The aim is a mean nearest-neighbour distance of 2.657 Å (tolerance 0.005 Å) for Mg2Cd2HgTe5 (C2), to be reached by adjusting the share of Te replaced by Se. All runs are carried out with the unnamed plane-wave code at the r2SCAN level. Only the settings 0, 40, 60, 80 and 100 % can be used for runs.

The initial run is carried out at 80 % and gives 2.622 Å. The value is below the target, and the direction of change is not yet known, so 40 % is tried next. It gives 2.670 Å. On a straight line through the last two results the target lies near 51 %. This is approximated by 60 %, which gives 2.647 Å. Although the target of 2.657 Å lies between the results for the adjacent settings 40 % and 60 %, both results are outside the tolerance, and the search is closed without a match. The closest value, 2.647 Å, is obtained at 60 %. Interpolating linearly between the two results gives about 51 % for the target.